Electron affinity of InSe (single layer) as a function of strain along a shortest lattice vector under uniaxial stress

The task is to find the strain along a shortest lattice vector under uniaxial stress at which InSe (single layer) has an electron affinity of 3.85 eV, within 0.01 eV. The runs use PBE in CP2K 2026.2. The set of possible settings is fixed. It consists of 0, +1, +2 and +4 %.

A first calculation at +4 % yields 4.12 eV. The first run used a setting at one end of the range. Its result was too high. Only settings on one side remain. The next run uses +2 % and gives 3.99 eV. A straight line through the last two runs reaches the target at about −0.2 %. The nearest available setting is 0 %. It gives 3.85 eV. The target was 3.85 eV. This result is within the tolerance, so the search ends.